The strain along [0001] under uniaxial stress required for the electron mean free path at 300 K of Al3Ni2 (P-3m1) to reach 28.16 nm, within a tolerance of 0.04 nm, is located by a series of PBEsol runs in the unnamed plane-wave code. The search was confined to the discrete settings 0, +1, +2 and +3 %.

The search is started at +3 %, where 27.66 nm is obtained. The value from the first run at an extreme setting was found to be too low, which left settings on one side only. +1 % was taken next and gave 28.41 nm. From a straight line through the two most recent results, the target is expected at about +1.7 %. At +2 %, the nearest available setting, 28.17 nm is obtained. This result is within the tolerance, so the search was concluded.